I search for the pressure that gives WGe2 (I4/mmm) a minimum optical phonon frequency of 173.7 cm⁻¹, within 0.4 cm⁻¹. The runs use r2SCAN in GPAW. I can run the calculations at 0, 1.5, 3 and 4.5 GPa and at no other settings.

The first result, at 0 GPa, is 168.2 cm⁻¹.

A value below the target came from the very first run, which used an extreme setting. Only the settings on the opposite side are left, and 3 GPa is tried next, giving 173.7 cm⁻¹. This meets the target 173.7 cm⁻¹ within the tolerance, so no further runs are needed.